**The volume per atom of SrF2 (fluorite) as a function of share of F replaced by H**

Using r2SCAN in VASP, we search for the share of F replaced by H that gives SrF2 (fluorite) a volume per atom of 16.67 Å³, within a tolerance of 0.03 Å³. Only the settings 0, 37.5, 50, 87.5 and 100 % can actually be computed here.

A first run at 0 % comes out at 16.23 Å³. We started at the edge of the range and landed too low. From here the search can only go one way, so we try 37.5 %. This gives 16.35 Å³. Still short of the target, so we push on to 87.5 %, which gives 16.66 Å³. That is within the tolerance, so the search ends here after three runs.